Pressure needed for a chosen lattice parameter a in Ni3PdSi2Ge2 (Pm)

We look for the pressure at which Ni3PdSi2Ge2 (Pm) has a lattice parameter a of 5.5818 Å. A deviation of up to 0.0010 Å is accepted. Each run is a PBE calculation with SIESTA. Only the settings 0, 2.5, 5, 7.5 and 10 GPa are available for runs.

We start at 2.5 GPa. The result is 5.6032 Å. So far the result is too high. From physics, pressure usually shortens the lattice parameters. The next setting is chosen on the side this points to. 7.5 GPa gives 5.5785 Å. The target lies between the results at 2.5 GPa and 7.5 GPa. So the next run is at 5 GPa, between them. It gives 5.5842 Å. None of the available settings hits the target of 5.5818 Å. It sits between the results for the adjacent settings 5 GPa and 7.5 GPa. Both are outside the tolerance. Of the two, 5 GPa is closer, with 5.5842 Å. Linear interpolation reaches the target at about 6.1 GPa.